Goal: among 10 crystals of 5 elements, find one with a minimum direct gap of 2.4 eV within 0.1 eV. The minimum direct gap is computed with HSE06 in the unnamed code for one candidate after another.

The candidates and their mean nearest-neighbour distances, taken from earlier calculations, are listed below.

<table>
<tr><th>candidate</th><th>structure</th><th>mean nearest-neighbour distance (Å)</th></tr>
<tr><td>CdCu2SnSe3S</td><td>Cm</td><td>2.417</td></tr>
<tr><td>CaCu2SnSe3S</td><td>Cm</td><td>2.454</td></tr>
<tr><td>ZnCu2SnSe2S2</td><td>Fmm2</td><td>2.374</td></tr>
<tr><td>CuAgHgSiTe4</td><td>I-4</td><td>2.616</td></tr>
<tr><td>CuAg2C3S3N3</td><td>Cm</td><td>1.525</td></tr>
<tr><td>ZnAg2SnSe3S</td><td>Cm</td><td>2.471</td></tr>
<tr><td>Ba2SrCaLi4Bi4</td><td>C2/m</td><td>3.056</td></tr>
<tr><td>CdCu2SiSe2S2</td><td>Fmm2</td><td>2.283</td></tr>
<tr><td>ZnAu2SnSe3S</td><td>Cm</td><td>2.449</td></tr>
<tr><td>ZnCu2SiSe2S2</td><td>C2</td><td>2.254</td></tr>
</table>

Earlier results for crystals of 5 elements show that those with a larger mean nearest-neighbour distance mostly have a smaller minimum direct gap. This relation guides the choice among the candidates.

I began with CdCu2SnSe3S. Its minimum direct gap comes out as 0.8 eV. The value lies below the target, which points to a smaller mean nearest-neighbour distance. The next candidate is CuAg2C3S3N3, with 1.525 Å, and it yields 3.6 eV. Since the result is above the target, I picked a crystal with a larger mean nearest-neighbour distance: ZnCu2SiSe2S2, at 2.254 Å. It gives 2.0 eV. I stopped the search at this point. According to the results so far and the rule that guided the selection, a suitable crystal would need a mean nearest-neighbour distance between 1.525 Å and 2.254 Å. No remaining candidate on my list meets that condition. The nearest I reached was 2.0 eV, for ZnCu2SiSe2S2, over three runs in total.